## Which of the films that contain barium has the wanted band gap

To find a crystal with a band gap of 0.92 eV, within 0.10 eV, among 14 films that contain barium, we calculate the band gap of the candidates one by one, with PBEsol in VASP.

The following table lists the mean nearest-neighbour distance for each candidate, taken from earlier calculations.

```
candidate        crystal structure                     film  mean nearest-neighbour distance (Å)
BaAgBi(11-20)             P6_3/mmc                    7.4 Å                               3.0037
BaTaSbO6(11-20)               P312                   10.7 Å                               2.0142
BaPdAs(11-20)                P-6m2                    6.5 Å                               2.7210
BaSrCuO3(010)                 Imm2                    4.0 Å                               2.0888
BaSrTe2(110)                     –  10 Å, Sr at the surface                               3.2758
BaSrTiSnO6(100)                I-4                    5.7 Å                               2.0183
Ba2Bi3(010)                   Immm                    3.9 Å                               3.2781
BaZnAsF(100)                P4/nmm                    6.3 Å                               2.4881
BaCaF4(11-20)                 R-3m                    4.1 Å                               2.2998
BaZrS3(001)                   Pnma                   10.4 Å                               2.5916
BaLu2Zr(11-20)               P-6m2                    5.2 Å                               3.2397
BaCd2Sb2(10-11)              P-3m1                   11.0 Å                               2.9399
Ba2ZrS4(100)                I4/mmm                    7.4 Å                               2.6568
BaAg2S2(11-20)               P-3m1                    4.3 Å                               2.5531
```

We are guided by earlier results for films that contain barium, in which those with a larger mean nearest-neighbour distance mostly show a smaller band gap. The search begins with BaCd2Sb2(10-11), whose band gap turns out to be 0.45 eV. Since the value is too low, we pick a candidate with a smaller mean nearest-neighbour distance. That is Ba2ZrS4(100), at 2.6568 Å, which yields 0.92 eV. This is the crystal we were looking for, and the search ends here.